# Finding the biaxial strain in the (110) plane at which TiRu (CsCl type) reaches a target in-plane stress

Which biaxial strain in the (110) plane gives TiRu (CsCl type) an in-plane stress of −2.07 GPa, to within 0.50 GPa? This is determined by calculations with SevenNet-l3i5 in SevenNet. Calculations are limited to -1.6, -0.8, +0.8 and +1.6 %.

Starting at +0.8 % gives 2.22 GPa.

The result so far is too high, and more stretching needs more tensile stress. This points to −0.8 %. Result: −2.34 GPa.

That meets the target of −2.07 GPa. Search complete.